## Screening crystals of space group Cmc2_1 by formation energy

The search is for a crystal among 12 crystals of space group Cmc2_1 whose formation energy is −0.3992 eV/atom, within 0.0900 eV/atom. Candidates are calculated one at a time with r2SCAN+D3(BJ) in the unnamed plane-wave code.

The mean nearest-neighbour distance of every candidate is known from previous calculations and is collected in the following table.

<table>
<tr><th>candidate</th><th>mean nearest-neighbour distance (Å)</th></tr>
<tr><td>Ge2As2O</td><td>2.06</td></tr>
<tr><td>GaInSeS2</td><td>2.35</td></tr>
<tr><td>Ge2N2O</td><td>1.78</td></tr>
<tr><td>Ag2SnSeS2</td><td>2.46</td></tr>
<tr><td>AlGaO3</td><td>1.83</td></tr>
<tr><td>Al2InN3</td><td>1.93</td></tr>
<tr><td>AsNF2</td><td>1.70</td></tr>
<tr><td>AlHO2</td><td>1.43</td></tr>
<tr><td>PNF2</td><td>1.55</td></tr>
<tr><td>GaInO3</td><td>1.91</td></tr>
<tr><td>B3Sb2P</td><td>2.05</td></tr>
<tr><td>Ga2InN3</td><td>1.98</td></tr>
</table>

The choice of candidates rests on earlier results for crystals of space group Cmc2_1: in these, a larger mean nearest-neighbour distance usually comes with a higher formation energy.

The search starts with Ga2InN3, which gives −0.5043 eV/atom. To raise the value, a crystal with a larger mean nearest-neighbour distance is needed. Ge2As2O, with 2.06 Å, gives −0.3987 eV/atom. This crystal meets the target, and the search ends after two runs.